We look among 12 crystals of three elements for one with a mean nearest-neighbour distance of 2.5781 Å, within 0.0400 Å. The mean nearest-neighbour distance is calculated for one candidate at a time, with MACE-MPA-0 in MACE. The mean atomic mass is known for every candidate. It is listed below.

```
candidate          mean atomic mass (u)
Pd8SbI (P-4)                     110.00
TaVN2 (P-6)                       64.98
Ga5As4P (Imm2)                    67.93
Mn3CdSe4 (P3m1)                   74.14
FeGePb (P4_2/mcm)                111.89
Hf2MoSi6 (I4/mmm)                 69.05
ZnPtO2 (R-3m)                     73.11
Ta3Nb3In2 (Pmm2)                 131.40
Pb2TeS (Pmm2)                    143.51
Gd2Se2S (P-6m2)                  100.90
InSnTe2 (P4/mmm)                 122.18
LuY3O6 (Cm)                       53.77
```

The choice follows a trend from earlier results for crystals of three elements: where the mean atomic mass is higher, the mean nearest-neighbour distance is mostly larger. We start with TaVN2. It gives 2.0195 Å. Since the value is too low, we try FeGePb. Its mean atomic mass of 111.89 u is higher. The result is 2.7076 Å. By a straight line through the last two points, the target lies near a mean atomic mass of 103.06 u. We take Gd2Se2S, with 100.90 u, and obtain 2.8021 Å. Gd2Se2S breaks the rule of thumb. Its result lies further from the target. Other factors besides mean atomic mass matter. The search continues. Since the value is too high, we try Mn3CdSe4. Its mean atomic mass of 74.14 u is lower. The result is 2.5959 Å. It meets the target within the tolerance. The search ends after four runs.